At which biaxial strain in the (10-10) plane does the volume per atom of WS2 (R3m) reach 17.4 Å³, within 0.1 Å³? We answer this with PBE+D3(BJ) calculations in the unnamed plane-wave code. Keep in mind that runs exist for -2, -1, 0, +1 and +2 % only.

The calculation at -1 % comes out at 17.1 Å³. We move to 0 %, since the value so far is too low and stretching a crystal usually gives it more volume. This run gives 17.4 Å³. That is close enough to the target of 17.4 Å³, and we stop after two runs.